Calculations with Quantum ESPRESSO at the LDA level are used to find the pressure at which TiAl (P4/mmm) has a density of 4.182 g/cm³ ± 0.010 g/cm³. No runs are provided outside the set 0, 2, 4, 6 and 8 GPa.

Starting value: 4.063 g/cm³ at 0 GPa. The current value is too low. Since pressure raises the density, the next setting is 2 GPa, which gives 4.125 g/cm³. From the last two points, a straight line predicts the target at about 3.8 GPa. Running at 4 GPa, the nearest available value, gives 4.185 g/cm³. That lies within the tolerance, so no further runs are made.